Which of 13 crystals of space group Immm that contain nitrogen has a density of 6.190 g/cm³, within 0.100 g/cm³? We calculate the density with PET-OMAD-S in UPET 0.3.1, one candidate at a time. Below we list the mean atomic mass of the candidates, known beforehand.

| candidate | mean atomic mass (u) |
|---|---|
| ZrTi2N3 | 38.16 |
| YAl4N5 | 26.69 |
| Hf3AlN2 | 98.41 |
| Al2InN3 | 35.13 |
| Nb5C2N3 | 53.06 |
| ZrV4N5 | 36.50 |
| Lu2Sc3N5 | 55.48 |
| Ti3CN2 | 30.60 |
| La3Ge2N3O4 | 55.67 |
| YSc2In2N5 | 47.85 |
| Zr2TiN3 | 45.39 |
| La3Mo2N3O4 | 59.55 |
| YIn4N5 | 61.82 |

For crystals of space group Immm that contain nitrogen, earlier results link a higher mean atomic mass to a higher density in most cases. We let this steer the search.

The first candidate is YIn4N5. It gives 7.931 g/cm³. That is too high, so we turn to a crystal with a lower mean atomic mass: Zr2TiN3, with 45.39 u. It gives 6.842 g/cm³. A linear estimate from the last two results points to a mean atomic mass of about 35.55 u. We take Al2InN3, at 35.13 u the closest remaining candidate, and obtain 5.937 g/cm³. The last two results, on a straight line, place the target at a mean atomic mass near 38.00 u. ZrTi2N3 lies closest with 38.16 u and gives 6.222 g/cm³. That value matches the target, 6.190 g/cm³, and the search ends after four runs.